We looked for a crystal with a Debye temperature of 201 K, give or take 30 K, among 12 crystals of three elements. Candidates were calculated one by one with PET-OMAD-S in UPET 0.3.1.

Earlier calculations have already provided the mean nearest-neighbour distance for all candidates. They are:

| candidate | structure | mean nearest-neighbour distance (Å) |
|---|---|---|
| PdBiSe | P2_13 | 2.639 |
| ScPtSb | half-Heusler | 2.733 |
| Al5As3P2 | Cm | 2.396 |
| Al5BP6 | Cm | 2.235 |
| Al5BN6 | P31m | 1.762 |
| Zn2SO | P-4m2 | 2.088 |
| Cu4BrCl3 | P-43m | 2.305 |
| Si8GeC7 | Pm | 1.910 |
| In4AsP3 | P-4m2 | 2.560 |
| Ga5Sb4As | R3m | 2.584 |
| YSc3Ag4 | Im-3m | 2.975 |
| Ta6SnSb | Pm-3 | 2.698 |

Since earlier results for crystals of three elements show a larger mean nearest-neighbour distance mostly going with a lower Debye temperature, the search follows that pattern when choosing candidates. We start with Ga5Sb4As, which gives 244 K. Too high. We move to a larger mean nearest-neighbour distance and try PdBiSe (2.639 Å), which gives 209 K. This crystal is the one we were after, and the search ends.